**Locating a given ionisation energy among films that contain gallium**

The question addressed was which of 15 films that contain gallium would have an ionisation energy of 6.13 eV with a tolerance of 0.10 eV. Calculations with HSE06@PBE in GPAW were performed on one candidate at a time. The atomic positions and cell shapes were taken from an earlier relaxation with PBEsol.

The following table records the band gap of the candidates, taken from calculations made earlier.

| candidate | crystal structure | film | band gap (eV) |
|---|---|---|---|
| Ga4SbAsP2(010) | Cm | 10.0 Å | 1.304 |
| Al2GaInO6(10-10) | P-3m1 | 8.2 Å | 3.318 |
| GaP(110) | zinc blende | 7.7 Å | 1.868 |
| Ga2InP3(11-20) | P3m1 | 3.9 Å | 2.542 |
| GaHO2(010) | Pnma | 7.4 Å | 4.300 |
| Ga2AsP(100) | P-4m2 | 17.7 Å | 1.553 |
| AlGa2Sb3(010) | Imm2 | 19.5 Å | 1.049 |
| GaInP2(100) | Pmn2_1 | 10.0 Å | 1.683 |
| AlGaPN(010) | Cm | 7.0 Å | 1.809 |
| Ga3NO3(0001) | P6_3/m | 4.7 Å | 2.134 |
| GaAlN2(110) | P4/mmm | 4.1 Å | 2.122 |
| Ga5Sb2As3(110) | – | 10 Å, Sb at the surface | 0.904 |
| Y3GaO6(0001) | – | 10 Å, Ga at the surface | 5.523 |
| GaInN2(010) | – | 12 Å, In at the surface | 1.428 |
| Al3Ga2InAs6(010) | Cm | 12.2 Å | 1.538 |

Earlier work on films that contain gallium had shown a general tendency for a larger band gap to accompany a higher ionisation energy, and the search followed this tendency.

The first candidate was Al2GaInO6(10-10), whose ionisation energy came out as 7.33 eV.

Being too high, the result led to the choice of AlGaPN(010), a crystal with a smaller band gap of 1.809 eV, which yielded 5.34 eV.

A straight line through the last two results put the target at a band gap of about 2.408 eV. Of the candidates left, Ga2InP3(11-20) came nearest, at 2.542 eV, and it gave 5.96 eV.

The search ended without a match. The results so far, together with the rule that guided the search, placed the band gap of the wanted crystal between 2.542 eV and 3.318 eV, but none of the untried candidates had a band gap in that range. The closest result was that of Ga2InP3(11-20), at 5.96 eV.